### Finding the right pressure for a chosen lattice parameter c in YAlIn2N4 (I4/mmm)

We look for the pressure that gives YAlIn2N4 (I4/mmm) a lattice parameter c of 8.9418 Å, within 0.0040 Å. Each run is a MACE-MPA-0+D3(BJ) calculation in MACE. Runs were possible at a fixed set of settings only. These were 0, 2, 4 and 8 GPa.

The first run is at 8 GPa. It gives 8.8622 Å. The search tries 2 GPa next and gets 8.9229 Å. The reason for this choice is simple. The value was too low, and pressure usually shortens the lattice parameters. A straight line through the last two runs hits the target at about 0.1 GPa. The nearest available setting is 0 GPa. It gives 8.9441 Å. That is within the tolerance, and the search ends.